## Search over strain along [0001] under uniaxial stress for a target maximum zone-centre phonon frequency without LO shift of ZnTe (wurtzite)

At which strain along [0001] under uniaxial stress does the maximum zone-centre phonon frequency without LO shift of ZnTe (wurtzite) reach 192 cm⁻¹, within 1 cm⁻¹? Calculations with PET-OMat-S+D3(BJ) in UPET answer this. The available settings are limited to -3, -2, -1 and 0 %.

The search starts at 0 %. The result is 185 cm⁻¹.

At the extreme setting of the first run, the value is too low. This leaves settings on one side only. The search moves to -1 %. It gives 189 cm⁻¹.

A straight line through the last two runs reaches the target near -1.8 %. The nearest available setting is -2 %, which gives 192 cm⁻¹.

This lies within the tolerance. The search ends after three runs.